## Screening crystals that contain sodium by band gap

Target: a band gap of 1.38 eV, within 0.20 eV. The candidates are 17 crystals that contain sodium. Their band gap is calculated one by one with PBEsol in Quantum ESPRESSO. The table below shows the formation energy for each candidate. These values come from earlier calculations.

| candidate | structure | formation energy (eV/atom) |
|---|---|---|
| Na2TaNbS6 | R3 | -1.027 |
| Na2TaO3 | C2/m | -2.212 |
| Na2Li2I2O | I4/mmm | -1.445 |
| NaSbTeSe | R3m | -0.536 |
| KNaTiO3 | C2/c | -2.511 |
| NaYNi4Si2 | P-6m2 | -0.460 |
| NaV4SbO12 | P-1 | -2.219 |
| NaAgI2O6 | Pc | -0.659 |
| NaMn3CrO8 | P-1 | -1.847 |
| Na3CrF6 | P-31c | -2.754 |
| NaLiTa2O6 | R32 | -2.718 |
| NaS3N | R-3c | 0.033 |
| NaPF6 | R-3 | -2.776 |
| Na3As2PCl2 | Fmm2 | -0.695 |
| Na3As2PBr2 | Fmm2 | -0.612 |
| Na2Si2O5 | I4_1/a | -2.515 |
| NaLaS2 | R-3m | -1.874 |

The candidates are crystals that contain sodium. For such crystals that contain sodium, earlier results link a higher formation energy with a smaller band gap in most cases. The choice relies on this link.

The opening candidate is Na3As2PBr2, with a result of 0.63 eV. The result is below the target. So a crystal with a lower formation energy comes next: Na2TaNbS6, at -1.027 eV/atom. It yields 1.36 eV. It matches the target of 1.38 eV. The search stops after two runs.